### Target effective electron mass across single layers

This search looks for an effective electron mass of 0.536 mₑ, within 0.060 mₑ, among 11 single layers, calculating one candidate at a time with r2SCAN+rVV10 in the unnamed plane-wave code. For each candidate, the band gap from earlier calculations is as follows:

```
candidate  band gap (eV)
MgGeSn2O4          2.710
ZnSn2O3            2.395
MoTe2              1.173
Ag2WSe4            1.317
MnSb2F12           2.778
MoO3               2.210
NiIClO8            2.069
ZnPbO2             2.073
SnS2               1.952
MgTiO3             3.954
Bi2Te3             1.298
```

Among single layers, earlier results link a larger band gap to a larger effective electron mass in most cases. The search uses this.

1. The search starts with ZnPbO2, which gives 0.451 mₑ.
2. A larger band gap should raise the result, so ZnSn2O3 (2.395 eV) follows and gives 0.568 mₑ.

With this result, the crystal sought is found after two runs.